### Finding the strain along [010] under uniaxial stress at which InAgBi (Imm2) reaches a target volume per atom

The question is at which strain along [010] under uniaxial stress the volume per atom of InAgBi (Imm2) reaches 24.04 Å³, within 0.01 Å³. This can be answered with calculations using PBEsol in GPAW 26.7.0. Of all the settings one might want, only -2, -1, 0, +1 and +2 % can actually be computed.

A first run at +2 % comes out at 24.08 Å³. Here it helps to recall that stretching a crystal usually gives it more volume. The value is currently too high, so the next run uses 0 % and gives 23.99 Å³.

From a straight line through the two most recent results, the target should be at about +1.1 %. The run at +1 %, as close as possible to that, gives 24.04 Å³. That falls within the tolerance around the target, which ends the search.